# Determination of the biaxial strain in the (001) plane at which ZrHfGe2O8 (I-4) attains a target minimum direct gap

The biaxial strain in the (001) plane at which the minimum direct gap of ZrHfGe2O8 (I-4) reaches 5.86 eV, within 0.03 eV, was sought by calculations at the HSE06@PBE level with GPAW. The crystal structures had been relaxed beforehand with PBE. For this search, computations are limited to the settings 0, +1, +2 and +3 %.

The first run, at 0 %, gave 6.03 eV. A value above the target was obtained in the first run, which used a setting at one end of the range. The search is therefore continued on the one remaining side, with +2 %. The result is 5.65 eV.

A linear estimate from the two most recent runs gives about +0.9 %. Since +1 % is the nearest available setting, it was used. The result was 5.84 eV. This lies within the tolerance, and the search is ended.